Calculations with HSE06 in VASP 6.6.1 were run on one candidate at a time to find which of 8 crystals that contain germanium had a minimum direct gap of 5.5 eV, within 0.1 eV. Before these calculations, the structures had been relaxed with LDA. The candidates and their known mean atomic mass were as follows.

| candidate | structure | mean atomic mass (u) |
|---|---|---|
| ZrPtGe | half-Heusler | 119.6 |
| GeO2 | Fd-3m | 34.9 |
| Ge2SiN4 | Pm | 32.8 |
| HfPtGe | half-Heusler | 148.7 |
| Hf5GeN8 | Pm | 76.9 |
| SiGeO4 | Cmmm | 27.5 |
| Li8GeO6 | P6_3cm | 14.9 |
| GeTe | rock salt | 100.1 |

The choice was guided by earlier results for crystals that contain germanium: in most of them, a higher mean atomic mass came with a smaller minimum direct gap.

The first candidate was ZrPtGe, with a minimum direct gap of 2.5 eV.

The result was below the target, so the next candidate had a lower mean atomic mass. This was GeO2 (34.9 u), which gave 5.2 eV.

A straight line through the last two results gave about 25.5 u for the mean atomic mass at the target. The candidate left closest to this was SiGeO4, at 27.5 u, and it gave 5.5 eV.

Its result lay close enough to the target of 5.5 eV, so this was the crystal that was looked for.